This section determines, by PBEsol calculations in VASP, the biaxial strain in the (100) plane that brings the strain normal to the plane of TaP (I4_1md) to -2.5 % within 0.3 %. Calculations are available only at the following settings: -3, -1.5, +1.5 and +3 %.

A first calculation at -1.5 % returns 1.3 %. The current result is too high, and a crystal that is stretched in a plane usually gets thinner across it. The search therefore moves to +3 %. Result: -2.4 %. The deviation from -2.5 % is within the tolerance. The search is complete after two runs.